# Setting the band gap of AlAgO2 (P6_3/mmc) by strain along [0001] under uniaxial stress

Calculations with HISS in the unnamed plane-wave code are used to locate the strain along [0001] under uniaxial stress at which the band gap of AlAgO2 (P6_3/mmc) equals 3.57 eV to within 0.02 eV. All calculations used structures relaxed beforehand with r2SCAN. Runs are available only at 0, +1, +2 and +3 %.

The first run, at 0 %, gives 3.62 eV.

With the first run at an end of the range and its result too high, the remaining candidates lie on one side. +2 % is run next and gives 3.38 eV.

The results at 0 % and +2 % lie on either side of the target. The run at +1 % in between gives 3.50 eV.

The search ends without a match. Results for 0 % and +1 %, adjacent settings, lie on either side of 3.57 eV, both outside the tolerance. The nearest is 0 % at 3.62 eV. Interpolating linearly gives about +0.4 %.

The following table gives every run in the sequence in which it was carried out.

| strain (%) | band gap (eV) |
|---|---|
| 0 | 3.62 |
| 2 | 3.38 |
| 1 | 3.50 |